At which pressure does the mean nearest-neighbour distance of ZnSiN2 (Pna2_1) reach 1.7768 Å, within 0.0020 Å? Calculations with LDA in SIESTA answer this. Calculations can be run at 0, 5, 10, 15 and 20 GPa only.

First run at 0 GPa: 1.8039 Å. The current value is too high. It is known that pressure usually brings the atoms closer together. The next setting is therefore 5 GPa, giving 1.7926 Å. A linear estimate through the last two results gives about 12.0 GPa. Nearest available is 10 GPa: 1.7821 Å.

Not far enough yet. A run further on, at 20 GPa, yields 1.7636 Å. The last two runs, joined by a straight line, put the target at about 12.9 GPa. The run at 15 GPa, nearest available, gives 1.7725 Å. No setting meets the tolerance. The target of 1.7768 Å lies between the results for the neighbouring settings 10 GPa and 15 GPa, but neither is close enough. The closer is 15 GPa, with 1.7725 Å. A straight line between the two reaches the target at about 12.8 GPa.